# Finding the biaxial strain in the (001) plane that gives Ti4Si3Ge (P2/m) a chosen density

At which biaxial strain in the (001) plane does the density of Ti4Si3Ge (P2/m) come to 5.013 g/cm³, within 0.008 g/cm³? This is answered with calculations using PBEsol in VASP 6.6.1. At settings other than -1.6, -0.8, 0, +0.8 and +1.6 %, no runs could be done.

The first run, at 0 %, gives 4.968 g/cm³. Up to this point the value was too low. It is known that stretching a crystal usually lowers its density, so the search moved to -0.8 % and obtained 5.012 g/cm³. This is within the tolerance, so the search ended after two runs.